I looked for the strain along [110] under uniaxial stress that gives FeSi (P2_13) a mean nearest-neighbour distance of 2.265 Å, allowing 0.001 Å either way. The calculations use PBEsol in GPAW 26.7.0. The available runs cover -1.5, 0, +1.5 and +3 % and nothing in between.

My first calculation is at 0 %. It gives 2.269 Å. With the value too high, I used what is known from physics: stretching a crystal usually moves its atoms apart. That pointed me to -1.5 %, and the run gave 2.265 Å. This lies close enough to the target of 2.265 Å, and I stopped after two runs.